For PbF2 (fluorite), I look for the pressure at which the mean nearest-neighbour distance comes to 2.4464 Å, within 0.0070 Å, using r2SCAN in GPAW 26.7.0. Keep in mind that the setup allows 0, 5, 10, 15 and 20 GPa and nothing else.

Starting at 0 GPa, I get a value of 2.5631 Å.

So far the value comes out too high. I choose 10 GPa next because pressure usually brings the atoms closer together, and it gives 2.4763 Å.

Drawing a straight line through the last two results, I expect the target near 13.4 GPa. I run the nearest available setting, 15 GPa, and get 2.4452 Å.

This meets the target 2.4464 Å within the tolerance, so no further runs are needed.